# Tuning MoSnS4 (Imma) to a wanted volume per atom by varying the pressure

To find the pressure that brings the volume per atom of MoSnS4 (Imma) to 20.930 Å³ (within 0.040 Å³), I ran a series of PBEsol calculations with VASP 6.6.1. Only the following settings are available for the runs: 0, 0.5, 1 and 1.5 GPa.

At 0.5 GPa the result is 21.512 Å³. At this point the result is too high. The physics helps here: pressure lowers the volume per atom. So 1 GPa is the sensible next step, and it returns 21.213 Å³. Drawing a straight line through the last two points puts the target near 1.47 GPa. The closest setting I can use is 1.5 GPa, and it gives 20.933 Å³. That meets the target within the tolerance, and the search ends here.